Goal: an effective electron mass of 0.192 mₑ, within 0.007 mₑ, among 12 crystals that contain cadmium. Candidates are run singly with MS2 in GPAW.

The minimum direct gap of each candidate is known from earlier calculations and is listed below.

| candidate | minimum direct gap (eV) |
|---|---|
| In2CdS4 (spinel) | 1.86 |
| MgCdSeS (R3m) | 2.13 |
| Zn5CdSe2S4 (P3m1) | 1.74 |
| CdSiAs2 (I-42d) | 1.19 |
| Cd2PbSe3 (I-4m2) | 1.16 |
| ZnCdSeS (R3m) | 1.48 |
| KCdF3 (cubic perovskite) | 5.18 |
| CdSe (zinc blende) | 0.92 |
| Cd4TeSeS2 (Cm) | 0.78 |
| CdTe (zinc blende) | 1.02 |
| MgCdSe2 (P3m1) | 1.80 |
| BeCdSeS (R3m) | 2.31 |

Earlier results for crystals that contain cadmium mostly pair a larger minimum direct gap with a larger effective electron mass. The next candidate is chosen on that basis.

First run: BeCdSeS, giving 0.211 mₑ. To bring the value down, MgCdSeS (minimum direct gap 2.13 eV, so smaller) is tried: 0.192 mₑ. With this result inside the tolerance, this crystal is the answer. The search ends.